TiSnTeS3 (P3m1): biaxial strain in the (0001) plane required for a target density

For TiSnTeS3 (P3m1), the aim is a density of 4.867 g/cm³, within 0.005 g/cm³, by adjusting the biaxial strain in the (0001) plane. Each run is calculated with PBE+D3(BJ) in GPAW. Calculations are available only at -0.5, 0, +0.5 and +1 %.

At 0 %, the first run yields 4.831 g/cm³.

Since stretching a crystal usually lowers its density and the present value is too low, −0.5 % is the natural next setting. It yields 4.864 g/cm³.

With this value inside the tolerance, no further runs are needed.